## In2NiCu2Ag3 (R3m): search over pressure for a target lattice parameter a

Using PET-OMAD-S in UPET, I vary the pressure until the lattice parameter a of In2NiCu2Ag3 (R3m) is 4.301 Å to within 0.008 Å. The settings open to me are 0, 5, 10, 15 and 20 GPa, and nothing else.

First setting tried: 0 GPa. Result: 4.434 Å. The current value is too high, and pressure usually shortens the lattice parameters. That points me to 10 GPa, which came out at 4.336 Å.

Drawing a straight line through the last two points puts the target near 13.6 GPa. At 15 GPa, the nearest available, the result is 4.298 Å. Close enough to 4.301 Å. Search done.